A target volume per atom among crystals that contain niobium

We look for a volume per atom of 12.327 Å³, to within 0.200 Å³, among 10 crystals that contain niobium, calculating the candidates one by one with GAM in VASP.

The mean atomic mass of each candidate is already known and is listed below.

```
candidate  structure  mean atomic mass (u)
NbPt2         I4/mmm                 161.0
TiNb2CN2      I4/mmm                  45.6
Nb2CuRu         Cmmm                  87.6
Sr2NbAlO6     P4/mmm                  39.1
NbAl3Ni2      P4/mmm                  48.5
Nb2VCN2       I4/mmm                  46.1
Sr2NbAlO6      Fm-3m                  39.1
ZrNb2CN2      I4/mmm                  52.8
Nb2MoCN2      I4/mmm                  53.6
NbPt       CsCl type                 144.0
```

To choose the next candidate, we rely on a trend seen in earlier results for crystals that contain niobium: a higher mean atomic mass mostly comes with a larger volume per atom.

1. Starting with NbAl3Ni2, we get 13.498 Å³.
2. The result is above the target, so we pick a crystal with a lower mean atomic mass. Sr2NbAlO6 (Fm-3m), at 39.1 u, gives 12.207 Å³.

With this result inside the tolerance, the search has found its crystal after two runs.